### Search among aluminium-doped crystals for a crystal with a prescribed maximum gap near the Fermi level

Among 11 aluminium-doped crystals, one with a maximum gap near the Fermi level of 4.2 eV, within 0.1 eV, was sought. The maximum gap near the Fermi level was calculated for one candidate at a time with VASP 6.6.1 at the PBE level. Values of distance to the site's neighbours from earlier calculations are collected below for all candidates.

<table>
<tr><th>candidate</th><th>crystal structure</th><th>defect</th><th>mean distance to neighbours (Å)</th></tr>
<tr><td>SiGeO4</td><td>P-42_1m</td><td>Al-doped, cell of 24 atoms</td><td>1.8929</td></tr>
<tr><td>Si</td><td>I-43m</td><td>Al-doped, cell of 46 atoms</td><td>2.4744</td></tr>
<tr><td>Si3N4</td><td>P6_3/m</td><td>Al-doped, cell of 28 atoms</td><td>1.8413</td></tr>
<tr><td>CaSnB2O6</td><td>R-3</td><td>Al-doped, cell of 40 atoms</td><td>1.9573</td></tr>
<tr><td>CdSe</td><td>wurtzite</td><td>Al-doped, cell of 36 atoms</td><td>2.4668</td></tr>
<tr><td>Sc5In3N8</td><td>Cm</td><td>Al-doped, cell of 32 atoms</td><td>2.1766</td></tr>
<tr><td>PbTiO3</td><td>I4/m</td><td>Al-doped, cell of 40 atoms</td><td>1.9021</td></tr>
<tr><td>Mg2ZnO3</td><td>P-6m2</td><td>Al-doped, cell of 36 atoms</td><td>1.9038</td></tr>
<tr><td>TiSiO4</td><td>I-4</td><td>Al-doped, cell of 24 atoms</td><td>1.7589</td></tr>
<tr><td>GaInO3</td><td>Cm</td><td>Al-doped, cell of 30 atoms</td><td>1.8338</td></tr>
<tr><td>YScInN3</td><td>I4mm</td><td>Al-doped, cell of 30 atoms</td><td>2.3059</td></tr>
</table>

In earlier results for aluminium-doped crystals, candidates with a larger distance to the site's neighbours mostly showed a smaller maximum gap near the Fermi level. The search is directed accordingly.

1. A first calculation for Al-doped CdSe gave 0.5 eV.
2. Since the last result was too low, a candidate with a smaller distance to the site's neighbours was taken. For Al-doped TiSiO4 (1.7589 Å), 4.1 eV was obtained.

The target of 4.2 eV is thus met within the tolerance, and the search is concluded after two runs.